**Search over strain along [010] under uniaxial stress for a target density of In4Ag3AuI4N4 (C2)**

This search looks for the strain along [010] under uniaxial stress that gives In4Ag3AuI4N4 (C2) a density of 6.34 g/cm³, within 0.01 g/cm³. All runs use PET-OMat-S in UPET. The available settings are -1.2, 0, +1.2 and +2.4 %. No others can be run.

The first run is at 0 %. It gives 6.38 g/cm³. Stretching a crystal usually lowers its density. The value so far is too high. So +2.4 % is tried next. It gives 6.30 g/cm³. By a straight line through the last two results, the target lies near +1.2 %. +1.2 % is the closest setting available. It yields 6.34 g/cm³. The value is within the tolerance. The target was 6.34 g/cm³. Runs made: three runs.

Below is the full list of runs, kept in the order they were made.

| strain (%) | density (g/cm³) |
|---|---|
| 0 | 6.38 |
| 2.4 | 6.30 |
| 1.2 | 6.34 |